Among 10 crystals of three elements, we look for one with an effective hole mass of 1.5 mₑ within 0.1 mₑ. SCAN calculations in VASP handle one candidate after the other. The calculations start from structures already relaxed with PBEsol.

From earlier calculations, the minimum direct gap of every candidate is known:

```
candidate  structure  minimum direct gap (eV)
KAlSe2          C2/c                    3.352
NaLiS2      P6_3/mmc                    1.312
Si3CO8          C2/m                    3.597
TiSi4C5         P3m1                    1.783
B2PN             R3m                    1.575
Ti2Si3C5         R3m                    1.650
Sc5InN6         C2/m                    1.923
LiNbO3          C2/m                    4.140
Ga2CdTe4         I-4                    1.416
Si5GeC6         P3m1                    3.516
```

Among crystals of three elements, a larger minimum direct gap mostly goes with a larger effective hole mass, according to earlier results. The search uses this to pick candidates.

The search begins with TiSi4C5, which gives 0.7 mₑ.

To raise the value, the next candidate is Si5GeC6, with a larger minimum direct gap of 3.516 eV. It gives 0.6 mₑ.

The result for Si5GeC6 moves away from the target, against the rule of thumb, so the minimum direct gap is not all that counts. To raise the value, the next candidate is LiNbO3, with a larger minimum direct gap of 4.140 eV. It gives 1.5 mₑ.

The result falls within the tolerance of the target, so this crystal is the one sought, found after three runs.